Search for a given bulk modulus among crystals that contain selenium

The aim is to identify, among 11 crystals that contain selenium, a crystal whose bulk modulus is 75.40 GPa within 0.90 GPa. Calculations with Stillinger-Weber in LAMMPS are performed on one candidate at a time. Previous calculations have established the volume per atom of each candidate, and these values are summarized in the table.

```
candidate	structure	volume per atom (Å³)
Hg4Te3Se	P-43m	32.25
Hg6Te4SeS	C222	31.18
Cd6SeS5	P31m	25.29
Zn2Hg2TeSe2S	R3m	25.79
Zn3Hg2Se2S3	R3m	22.88
ZnCd3Te2SeS	Pm	28.51
Zn2Cd2TeSe3	Cm	26.53
Cd4HgTeSe4	Cm	28.95
Cd3HgTe3Se	Cm	32.31
CdHg2Te2Se	Imm2	31.73
Hg4SeS3	P3m1	25.83
```

Prior results for crystals that contain selenium suggest that the bulk modulus is mostly lower where the volume per atom is larger, and the search makes use of this relation. The initial candidate, ZnCd3Te2SeS, gives a value of 52.05 GPa. The value lies below the target. The next candidate is therefore Zn3Hg2Se2S3, with a smaller volume per atom of 22.88 Å³, and its calculation yields 74.86 GPa. Accordingly, this is the crystal sought, and no further candidates need to be examined.